### The share of Ba replaced by Sr that gives Ba3PbO (Pm-3m) a chosen maximum zone-centre vibration frequency

At which share of Ba replaced by Sr does the maximum zone-centre vibration frequency of Ba3PbO (Pm-3m) reach 155.3 cm⁻¹? A deviation of 5.0 cm⁻¹ is allowed. The runs use MACE-MPA-0 in MACE. The settings at which a calculation may be performed are restricted to 0, 33.3, 66.7 and 100 %.

The first run is at 66.7 %. It gives 178.8 cm⁻¹. The value is above the target. The direction is not yet known. A second run at 0 % gives 108.6 cm⁻¹. A straight line through the last two runs reaches the target at about 44 %. The nearest available setting is 33.3 %. It gives 152.9 cm⁻¹. The value is close enough to the target. No further runs are needed.